This brief records a search among 11 crystals of four elements for a Debye temperature of 720.7 K (tolerance 20.0 K). Each candidate is calculated in turn with VASP 6.6.1 at the PBEsol level. For all candidates, the mean atomic mass is available in advance, as follows.

| candidate | structure | mean atomic mass (u) |
|---|---|---|
| KNaSb2O6 | R3 | 40 |
| Mg2SiGeN4 | Pc | 26 |
| ZrNbCN | P4/mmm | 53 |
| Al2GaSbP2 | I-4m2 | 51 |
| Cs2NaInF6 | Fm-3m | 52 |
| HfZn2SnO6 | R3 | 52 |
| CaY2Te2Se2 | P2/m | 90 |
| AlGa2In2As5 | R3m | 77 |
| Ca2ZrTiO6 | P4mm | 32 |
| ZnCd3TeSe3 | P3m1 | 96 |
| GaIn3As2P2 | Amm2 | 78 |

Previous calculations on crystals of four elements show that a lower Debye temperature is mostly found together with a higher mean atomic mass. The next candidate is chosen with this in mind. For the first candidate, GaIn3As2P2, the Debye temperature comes out as 281.2 K. Since the value falls short of the target, the next candidate has a lower mean atomic mass. This is Ca2ZrTiO6 (32 u), which yields 442.7 K. Being too low, the last result points to a lower mean atomic mass. Mg2SiGeN4, with 26 u, is calculated next and gives 734.3 K. Since the value is sufficiently close to the target of 720.7 K, this is the crystal that was being looked for. The search required three runs.